Screening crystals that contain platinum for a given density

To find which of 11 crystals that contain platinum has a density of 17.322 g/cm³ within 0.300 g/cm³, we run r2SCAN calculations in VASP 6.6.1, one candidate at a time. Each candidate's mean atomic mass is known in advance, as the following table shows.

```
candidate    structure  mean atomic mass (u)
PtRh            P4/mmm                149.00
Ni4PtGe          P-6m2                 83.75
TiAu7Pt           Imm2                180.19
Mn6PtIr          P-6m2                 89.62
BaPtSi3           I4mm                 83.33
Ag2Pt3            C2/m                160.20
Ni3PtSi2Ge2         Pm                 71.57
InHgPt            P3m1                170.16
La3Pt2             R-3                161.38
GaAg2Pt          F-43m                120.14
Pt2Ru2Si3Ge         Pm                 93.65
```

Earlier work on crystals that contain platinum suggests a helpful rule for them: where the mean atomic mass is higher, the density is mostly higher as well. This guides the choice.

Starting with PtRh, the calculation gives 17.015 g/cm³.

The value falls short, so we move to Ag2Pt3, with a higher mean atomic mass of 160.20 u, and obtain 16.620 g/cm³.

The outcome for Ag2Pt3 runs against the rule of thumb, so the mean atomic mass cannot be all that matters. We proceed with the remaining candidates. Since the result is below the target, the next candidate should have a higher mean atomic mass. We pick InHgPt (170.16 u), which gives 12.725 g/cm³.

This moves away from the target despite the rule of thumb, a reminder that the mean atomic mass is only a rough guide. We continue with InHgPt set aside. Since the result is below the target, the next candidate should have a higher mean atomic mass. We pick TiAu7Pt (180.19 u), which gives 17.401 g/cm³.

This crystal fits the target of 17.322 g/cm³, which ends the search.